Calculations with r2SCAN, run in VASP 6.6.1, were set up to find the share of Al replaced by Ga at which the Young's modulus of AlAgS2 (P3m1) reached 58.08 GPa, give or take 2.00 GPa. Only a fixed set of settings was available for the simulations: 0, 33.3, 66.7 and 100 %.

The initial run was made at 0 % and gave 91.39 GPa. An extreme setting opened the search and produced a value above the target. The next step therefore went the only way left, to 33.3 %, where the result was 82.78 GPa. That step went the right way but not far enough, so the next run was at 66.7 %, further on. It gave 70.92 GPa. The result moved toward the target without reaching it, so the search continued to 100 %, which gave 57.21 GPa. This matched 58.08 GPa closely enough, and the search was complete.